**The biaxial strain in the (001) plane that gives Hf2TiS6 (C2/m) a chosen density**

The task is to find the biaxial strain in the (001) plane that brings the density of Hf2TiS6 (C2/m) to 5.172 g/cm³, within 0.020 g/cm³. Each run uses r2SCAN+D3(BJ) in VASP. Runs are possible at -2, -1, 0, +1 and +2 % only.

The first run, at 0 %, gives 5.211 g/cm³.
The current value is too high. It is known that stretching a crystal usually lowers its density. This points the search to +1 %, and the run there gives 5.130 g/cm³.
No available setting meets the target of 5.172 g/cm³. It lies between the results for the neighbouring settings 0 % and +1 %, neither of which comes close enough. The nearer one, 0 %, gives 5.211 g/cm³, and linear interpolation places the target near +0.5 %.